**LuYZrTa (Pmm2): pressure required for a given density of states near the Fermi level**

At which pressure does the density of states near the Fermi level of LuYZrTa (Pmm2) come to 0.97 states/eV per atom, within 0.01 states/eV per atom? This is determined by calculations with TPSS in VASP. Prior to these calculations, all structures had been relaxed with r2SCAN. Only 0, 2, 4 and 8 GPa are available as settings for the runs.

Run 1 at 0 GPa: 1.05 states/eV per atom. With 2 GPa, the next run gives 1.00 states/eV per atom. This follows from the first run, which used the outermost setting and returned a value that was too high, so only one side of the range was left to search. A straight line through the last two runs reaches the target at about 3.2 GPa. The nearest available setting, 4 GPa, gives 0.96 states/eV per atom. That meets the target of 0.97 states/eV per atom within the set tolerance, so no further runs are needed.